### Among crystals of space group P1, a crystal with the right effective hole mass

One of 15 crystals of space group P1 is wanted with an effective hole mass of 2.0 mₑ, within 0.1 mₑ. Candidates are calculated one at a time with PBEsol, using VASP 6.6.1.

Previous calculations supply the starting point here, namely the band gap of each candidate:

| candidate | band gap (eV) |
|---|---|
| AlGa2As2P | 1.2 |
| In2Se2S | 1.1 |
| Al3In2BN6 | 2.3 |
| ScInSiGeO7 | 3.3 |
| YAlGaN3 | 2.3 |
| Ga3InS6 | 1.8 |
| Li6Sb2SeS5 | 1.9 |
| Ba3SrSn4O8 | 1.5 |
| ZnCdHg10Te12 | 0.3 |
| AlGa6InAs4P4 | 1.0 |
| Li2SnS2O | 1.6 |
| Al4In6SbAs8P | 0.4 |
| Zr2HfSi3N8 | 2.5 |
| Cd4Si3GeAs4P4 | 0.9 |
| YSc2AlN4 | 0.5 |

Earlier results for crystals of space group P1 offer a useful guide: among them, a larger band gap mostly goes with a larger effective hole mass. That pattern shapes the choice of which candidate to try.

1. To start with, ZnCdHg10Te12 is calculated and gives 0.5 mₑ.
2. That is too low, so the next candidate should have a larger band gap: Al3In2BN6, with 2.3 eV. It gives 1.8 mₑ.
3. A linear estimate places the target at a band gap of around 2.6 eV, so the next candidate is Zr2HfSi3N8, whose band gap is 2.5 eV. It gives 1.5 mₑ.
4. The result for Zr2HfSi3N8 does not follow the rule of thumb and ends up further from the target. Clearly the band gap is not everything, and the search proceeds. Being too low, the result points towards a larger band gap, so ScInSiGeO7 is tried next. Its band gap is 3.3 eV, and it yields 2.0 mₑ.

With that, the target of 2.0 mₑ is met within the tolerance, and the search has found its crystal after four runs.